The question is this. At which biaxial strain in the (001) plane does the volume per atom of PtS (P4_2/mmc) reach 18.717 Å³, within 0.050 Å³? We answer it with calculations using PET-OMat-S in UPET. The available settings are limited to -4.5, -3, -1.5 and 0 %. Other settings cannot be computed.

The search begins at 0 %, and this run gives 19.015 Å³. Here the result is too high. Since stretching a crystal usually gives it more volume, we can tell where to look rather than guess. The next run uses −1.5 %, and it yields 18.684 Å³. This meets the target of 18.717 Å³ within the tolerance. The search took two runs.